This section determines the biaxial strain in the (001) plane that brings the volume per atom of Cd2TeSe (P-4m2) to 30.22 Å³, to within 0.03 Å³, using bond-order as implemented in LAMMPS. Calculations are available only at the settings -2.4, -1.6, -0.8 and 0 %.

Starting at 0 %, the calculation produces 30.63 Å³. The value so far is too high. Since stretching a crystal usually gives it more volume, the next run used -0.8 %, which gave 30.42 Å³. The last two results, joined by a straight line, point to about -1.56 %. Since the nearest available setting is -1.6 %, the next run is made there. It gives 30.21 Å³. This is close enough to the target of 30.22 Å³, and the search stops.

The table below lists all runs described above, in the order in which they were carried out.

```
strain (%)  volume per atom (Å³)
0                          30.63
-0.8                       30.42
-1.6                       30.21
```